We look for a crystal among 9 crystals of three elements whose bulk modulus is 116.33 GPa, within 4.00 GPa. The bulk modulus is calculated with PET-OMAD-S, using UPET 0.3.1, for one candidate after the other.

The table below collects the mean nearest-neighbour distance of the candidates, taken from earlier calculations.

```
candidate  structure  mean nearest-neighbour distance (Å)
TiTaCu2         Pmmm                               2.6696
Zr5SiN8        F-43m                               2.0081
WGeC2           P3m1                               1.9963
Sc2AgRh       P4/mmm                               2.8355
GaInN2         I-42d                               2.0072
Hf4SiC          Imma                               2.3293
Sc2AlN3       Cmc2_1                               1.9653
NaMgSb        P4/nmm                               2.9760
Ba2SnO4       I4/mmm                               2.2249
```

In earlier results for crystals of three elements, the mean nearest-neighbour distance and the bulk modulus mostly move in opposite directions, so a larger mean nearest-neighbour distance points to a lower bulk modulus. This guides the choice. For Zr5SiN8, the first candidate, the calculated bulk modulus is 219.95 GPa. Since the result is above the target, we look for a larger mean nearest-neighbour distance. TiTaCu2, at 2.6696 Å, gives 149.33 GPa. That is too high. Moving to a larger mean nearest-neighbour distance, we take Sc2AgRh, whose mean nearest-neighbour distance is 2.8355 Å. Its result is 113.71 GPa. This result meets the tolerance, so this crystal is the one we wanted.